Among 12 crystals of two elements, we looked for a crystal whose basal-plane phonon-limited resistivity at 300 K came to 3.29 μΩ cm, to within 0.80 μΩ cm, running r2SCAN in the unnamed code for one candidate at a time. The table below gave the Fermi velocity for every candidate, taken from earlier calculations.

| candidate | mean Fermi velocity (×10⁵ m/s) |
|---|---|
| PdPt (R-3m) | 3.5 |
| TiN (P6_3/mmc) | 4.9 |
| CuPd (R-3m) | 6.5 |
| AgPd (R-3m) | 6.8 |
| InAu2 (I4/mmm) | 12.3 |
| TiN (NiAs type) | 4.5 |
| TaNi (P4/nmm) | 4.6 |
| TaAu (P4/mmm) | 6.7 |
| TaPt (P4/nmm) | 5.6 |
| TaPd (P4/nmm) | 4.8 |
| AuPd (R-3m) | 5.2 |
| TaPt (P4/mmm) | 6.6 |

Among crystals of two elements, earlier results showed a higher Fermi velocity mostly going with a lower basal-plane phonon-limited resistivity at 300 K, and that guided which candidate we picked. The search began with TaAu, at 10.74 μΩ cm. With the result above the target, we chose AgPd, which had a higher Fermi velocity at 6.8 ×10⁵ m/s, and got 3.45 μΩ cm. So this crystal was the one, and the search ended.